Finding the biaxial strain in the (001) plane at which Al4SbAs3 (P-43m) reaches a target minimum direct gap

The question is at what biaxial strain in the (001) plane the minimum direct gap of Al4SbAs3 (P-43m) equals 0.48 eV, give or take 0.01 eV. Each run is a PBEsol calculation in VASP 6.6.1. The choice is limited to 0, +0.75, +1.5 and +2.25 %. Settings in between can't be run.

The first run, at +0.75 %, gives 0.58 eV. That is too high. One run alone does not tell which way to go, so the next is at +2.25 %. It gives 0.49 eV. This meets the target, and we stop.